For 13 crystals of space group Fmm2, the aim was to find one with a volume per atom of 24.06 Å³, within 0.90 Å³. The volume per atom was obtained one candidate at a time, with PBEsol in VASP. Known values of the mean atomic mass for all candidates are listed below.

```
candidate     mean atomic mass (u)
Si3Sn                         50.7
Cs2AgAuBr5Cl                 100.6
GaIn3Sb2P2                    90.0
Zn2Cd2Se3S                    78.1
NbWMo3                       112.9
Ti3MoSi2                      49.3
Cu2HgSnTe4                   119.6
Li2NiSiO4                     20.6
Hf4TaNb2VN8                   77.7
Ag2HgSnTe4                   130.7
Ta2W2C3N                      97.5
W10Si5Ge                     128.2
Au2HgSnTe2S2                 129.1
```

The candidates were chosen with the help of earlier results for crystals of space group Fmm2, in which a higher mean atomic mass mostly goes together with a larger volume per atom. For Ti3MoSi2, the first candidate, the volume per atom came out as 14.78 Å³. Too low a result was obtained, and the next candidate, GaIn3Sb2P2, was picked for its higher mean atomic mass of 90.0 u. Its result is 28.25 Å³. The last two results, joined by a straight line, reach the target at a mean atomic mass of about 77.3 u. The candidate nearest to this, Hf4TaNb2VN8 (77.7 u), gave 10.63 Å³. By a linear estimate through the last two results, the target lies at a mean atomic mass of about 87.1 u. Among the remaining candidates, Zn2Cd2Se3S is closest, at 78.1 u, and gave 24.31 Å³. With this value the target of 24.06 Å³ is reached within the tolerance, and this crystal was taken as the answer after four runs.